Among 8 crystals of space group P3m1, the aim was to find one whose Fermi velocity is 3.023 ×10⁵ m/s, give or take 0.050 ×10⁵ m/s. Each candidate was calculated in turn with LDA, using FLEUR. For the geometries, I used structures that had been relaxed with PBE beforehand.

Here are the candidates with their mean atomic mass, which we already know:

```
candidate,mean atomic mass (u)
TaNbN,96.0
GaCuS2,49.3
Co2AgRh,82.2
CoCuPd,76.3
Co2NiRh,69.9
TiNbN2,42.2
GaAuO2,74.7
TaSiC2,58.3
```

I chose candidates with one trend in mind: in earlier results for crystals of space group P3m1, those with a higher mean atomic mass tend to have a higher Fermi velocity.

I started with Co2AgRh, which came out at 3.488 ×10⁵ m/s. Since the result is above the target, I picked CoCuPd, whose mean atomic mass is lower, at 76.3 u. It came out at 3.045 ×10⁵ m/s. This crystal fits the target, so no further candidates needed checking.